### Locating a crystal with a chosen density among crystals that contain calcium

Using PBEsol in VASP, we went through 11 crystals that contain calcium one candidate at a time, looking for one with a density of 9.590 g/cm³, within 0.200 g/cm³. The mean atomic mass of each candidate is already available, as the following table shows.

| candidate | mean atomic mass (u) |
|---|---|
| Sr2CaWO6 (I4/m) | 49.5 |
| BaCaScNbO6 (R3) | 41.1 |
| CaZn2AsP (P3m1) | 55.3 |
| CaW2O6 (P-31m) | 56.0 |
| CaPb3Se2S2 (R-3m) | 110.5 |
| CaLi4N2 (I4_1/amd) | 13.7 |
| CaPb3 (Cu3Au type) | 165.4 |
| CaO2 (I4/mmm) | 24.0 |
| BaCaSnO4 (Cmc2_1) | 51.4 |
| CaY2FeO6 (R-3) | 37.0 |
| BaCa3O4 (C2/m) | 40.2 |

Earlier results for crystals that contain calcium show that those with a higher mean atomic mass mostly have a higher density, and we use this to guide the choice among them.

The first candidate is BaCaScNbO6, with a density of 5.206 g/cm³.

Being below the target, this calls for a candidate with a higher mean atomic mass. CaPb3Se2S2, at 110.5 u, gives 6.943 g/cm³.

To bring the result up, we pick a crystal with a higher mean atomic mass, namely CaPb3 (165.4 u), and obtain 9.534 g/cm³.

The result falls within the tolerance, so this is the crystal the search was after.